Finding the share of Al replaced by In that gives AlN (zinc blende) the wanted band gap

The question here is at which share of Al replaced by In the band gap of AlN (zinc blende) reaches 0.7 eV, within 0.2 eV. We answer it with r2SCAN calculations in the unnamed code. The available settings are 0, 25, 50, 75 and 100 %, and no others can be run.

The first run, at 100 %, gives 0.0 eV.

The first run already used the setting at one end of the range, and the result came out too low. That leaves only the settings on one side, so the next run uses 75 %, which gives 0.8 eV.

This falls inside the tolerance, so the search is finished.